Which share of Zn replaced by Mg gives Zn3CdSeS3 (R3m) a density of 4.2 g/cm³, within 0.1 g/cm³? Runs with PBEsol in VASP settle this. Only 0, 33.3, 66.7 and 100 % may be used as settings for the runs.

A first calculation at 0 % yields 4.7 g/cm³. The first run, at the outermost setting, gave a value that is too high. With that, the search can only move in one direction. Next comes 66.7 %, with a result of 3.6 g/cm³. A straight line through the last two runs reaches the target at about 30 %. The nearest available setting is 33.3 %, which gives 4.1 g/cm³. The target of 4.2 g/cm³ is met at 33.3 % (4.1 g/cm³), after three runs.